**Selection from crystals of space group P2 for a given density**

Which of 12 crystals of space group P2 has a density of 5.93 g/cm³, within 0.09 g/cm³? Density is calculated one candidate at a time with PET-OMat-S in UPET. Mean atomic mass is known for all candidates and listed here:

| candidate | mean atomic mass (u) |
|---|---|
| Na6WSiO8 | 29.87 |
| Na6WSnO8 | 35.53 |
| Hf2TiGeO8 | 50.46 |
| WMoSi4 | 65.36 |
| Na6WPbO8 | 41.06 |
| TaCu2AgTe2S2 | 91.90 |
| TiTaVSi6 | 49.81 |
| Sc2TaNbO8 | 40.98 |
| Fe2WMoO8 | 43.29 |
| TiNbVSi6 | 40.03 |
| SnBiSbTe4 | 137.12 |
| Na6WGeO8 | 32.65 |

Among crystals of space group P2, a higher mean atomic mass has mostly gone with a higher density in earlier results. The choice follows this.

Sc2TaNbO8 first: 5.67 g/cm³. That is too low, so the next candidate has a higher mean atomic mass: TiTaVSi6, with 49.81 u. It gives 5.95 g/cm³. This crystal lies within tolerance of the target, and the search is complete.